**Notes on pressure and the target lattice parameter a of SrMnSi2 (I4/mmm)**

Question: at which pressure does the lattice parameter a of SrMnSi2 (I4/mmm) reach 3.790 Å, within 0.009 Å? Calculations with PBE in VASP 6.6.1 are used to find out. Calculations are limited to 0, 2, 4 and 8 GPa.

Beginning with 0 GPa, the value comes out at 3.843 Å.

So far the value is too high. Known from physics: pressure usually shortens the lattice parameters. Next run uses 2 GPa and gives 3.793 Å.

Target reached, and the search ends after two runs.